## A screen of crystals of four elements by effective electron mass

This brief searches 10 crystals of four elements for one whose effective electron mass is 0.67 mₑ, to within 0.02 mₑ. Each candidate is calculated in turn with SCAN, using GPAW. The crystal structures had been relaxed with PBEsol before these calculations.

The band gap of each candidate is known from earlier calculations and is listed below.

```
candidate           band gap (eV)
Sc2GaInO6 (Cm)               3.36
Rb2TaNbO6 (Fm-3m)            2.19
AlGa2InS6 (R3)               1.37
Sr2HfTiO6 (P4mm)             3.11
Cs2TaNbO6 (Fm-3m)            1.99
AlGaIn2P4 (Pm)               1.35
CsPbBrCl2 (P4/mmm)           1.87
ZrHfGe2O8 (I-4m2)            4.95
MgTi2GeO6 (R3)               1.81
RbKPtCl6 (F-43m)             2.25
```

The choice here is guided by earlier results for crystals of four elements: a larger band gap mostly comes with a larger effective electron mass.

First in line is Rb2TaNbO6, with a calculated value of 0.42 mₑ. The result lies below the target. The next candidate therefore has a larger band gap: RbKPtCl6, at 2.25 eV, which gives 0.68 mₑ. This crystal is the one that was looked for, and the search ends here.